### Screening crystals of three elements for a target mean nearest-neighbour distance

The task is to find, among 12 crystals of three elements, a crystal with a mean nearest-neighbour distance of 2.01 Å. The tolerance is 0.03 Å. The calculations use PBEsol in VASP 6.6.1, one candidate at a time. The mean atomic mass of all candidates is already available. It is listed below.

| candidate | mean atomic mass (u) |
|---|---|
| Ta8Ag2O21 (C2/m) | 64 |
| Zn5Cd3O8 (Pm) | 50 |
| Fe2PI (R-3m) | 67 |
| LiMgIn2 (F-43m) | 65 |
| Zr4Bi4C (I4/mmm) | 135 |
| TiMoN2 (C2/m) | 43 |
| SmAsO4 (I4_1/a) | 48 |
| HfGa4O8 (C2/m) | 45 |
| PNO (I2_12_12_1) | 20 |
| Nb4WC5 (R-3m) | 62 |
| Nb12BiSb3 (Fm-3) | 106 |
| CePdAs (P6_3/mmc) | 107 |

For crystals of three elements, earlier results link mean atomic mass and mean nearest-neighbour distance. When the mean atomic mass is higher, the mean nearest-neighbour distance is mostly larger as well. This guides the search.

First, PNO is calculated. Its mean nearest-neighbour distance is 1.58 Å.

The value lies below the target. So the next candidate should have a higher mean atomic mass. We take Zn5Cd3O8, whose mean atomic mass is 50 u. The result is 2.00 Å.

This value is close enough to 2.01 Å. The search is complete after two runs.